This search looks for a crystal among 10 crystals of three elements whose minimum direct gap comes to 0.420 eV, to within 0.100 eV. Each is calculated in turn with LDA in GPAW 26.7.0 with local orbitals. The crystal structures used here had been relaxed with r2SCAN+D3(BJ).

Available beforehand: mean atomic mass for every candidate.

| candidate | mean atomic mass (u) |
|---|---|
| WMoS4 (P-6m2) | 68 |
| FeC5O5 (C2/c) | 18 |
| Ga3InTe4 (P3m1) | 104 |
| MgH2O2 (P-3m1) | 12 |
| Ga4TeSe3 (P3m1) | 80 |
| SnSeS (P3m1) | 77 |
| Mo2SeS3 (Pm) | 61 |
| Zr3HfS8 (C2/m) | 59 |
| Ga3InSe4 (P3m1) | 80 |
| Ga3InS4 (P3m1) | 57 |

Earlier results for crystals of three elements show that a higher mean atomic mass mostly comes with a smaller minimum direct gap. This guides the choice of candidate.

The first crystal calculated is FeC5O5, with a minimum direct gap of 3.571 eV. Result too high. Next candidate Ga4TeSe3, mean atomic mass 80 u, higher than before. Result 0.411 eV. That matches the target of 0.420 eV, so this crystal is the answer. Search closed after two runs.